We look for a crystal among 11 films with (10-10) faces that contain platinum whose surface energy is 1.1 J/m², to within 0.1 J/m². Each candidate is calculated in turn, using PET-OMAD-S in UPET 0.3.1. The table below gives the mean nearest-neighbour distance of each candidate, taken from earlier calculations.

```
candidate	crystal structure	film	mean nearest-neighbour distance (Å)
Pt2Ge(10-10)	P-62m	17.6 Å	2.48
Al3Pt2(10-10)	P-3m1	3.6 Å	2.45
PtTeSe(10-10)	P-3m1	17.0 Å	2.58
AgPtBi2(10-10)	P-3m1	11.5 Å	2.79
PdPtSi(10-10)	P-62m	16.7 Å	2.42
Pt2Si(10-10)	P-62m	22.5 Å	2.41
CuPtSn2(10-10)	P-3m1	10.6 Å	2.62
PtSb(10-10)	NiAs type	11.0 Å	2.72
ZnPtSn2(10-10)	P-3m1	7.6 Å	2.62
Al2CdPt(10-10)	P-3m1	3.6 Å	2.52
PtSb2(10-10)	P-3m1	10.4 Å	2.62
```

Earlier results for films with (10-10) faces that contain platinum show that those with a larger mean nearest-neighbour distance mostly have a lower surface energy. This trend guides the choice of candidates.

We start with PtSb(10-10). The calculation gives 0.7 J/m².

Too low, so we move to a smaller mean nearest-neighbour distance. The candidate is CuPtSn2(10-10), at 2.62 Å. The calculation yields 0.9 J/m².

A straight line through the last two results puts the target at a mean nearest-neighbour distance of about 2.52 Å. Of the crystals left, Al2CdPt(10-10) comes nearest with 2.52 Å, and it gives 1.1 J/m².

The tolerance is met by this crystal. The search took three runs in total.